We want the net spin moment per atom of VMnSbAs (P3m1) to be 0.860 μB, within 0.009 μB. The question is which pressure gives this. Calculations with PBE in VASP answer it. Structure relaxation was done earlier, with PBEsol. Only the following settings can be computed: 0, 2, 4 and 6 GPa.

We start at 4 GPa. The result is 0.835 μB.

This is too low. One run does not show which way to go. So a second run is made at 2 GPa. It gives 0.878 μB.

The search ends without a match. The results for 2 GPa and 4 GPa lie on either side of 0.860 μB. Both miss the tolerance. We report 2 GPa, which comes closest with 0.878 μB. Drawing a straight line between the two results gives about 2.8 GPa for the target.